The question is which of 9 crystals of space group I-4 has a band gap of 0.579 eV, within 0.100 eV. I calculated the band gap one candidate at a time with HSE06 in VASP 6.6.1. I collected the mean nearest-neighbour distance of the candidates from earlier calculations in this table:

| candidate | mean nearest-neighbour distance (Å) |
|---|---|
| BeAg2SiS4 | 2.23 |
| Be2SiSnSb4 | 2.51 |
| AlAg2BSe4 | 2.26 |
| ZnBeGaCuS4 | 2.19 |
| AlAu2BSe4 | 2.25 |
| MgCuAgSiS4 | 2.25 |
| GaAuHg2Te4 | 2.71 |
| ZnAgPO4 | 1.72 |
| MgBeGe2P4 | 2.28 |

I chose the next candidate using a trend from earlier results: for crystals of space group I-4, a larger mean nearest-neighbour distance mostly means a smaller band gap. The first candidate is AlAg2BSe4, and its band gap comes out as 2.383 eV. With the value too high, the next candidate is GaAuHg2Te4, with a larger mean nearest-neighbour distance (2.71 Å). It yields 0.000 eV. A straight line through the last two results puts the target at a mean nearest-neighbour distance of about 2.60 Å. Of the candidates left, Be2SiSnSb4 comes nearest with 2.51 Å, and it gives 0.538 eV. So this crystal is the answer, after three runs.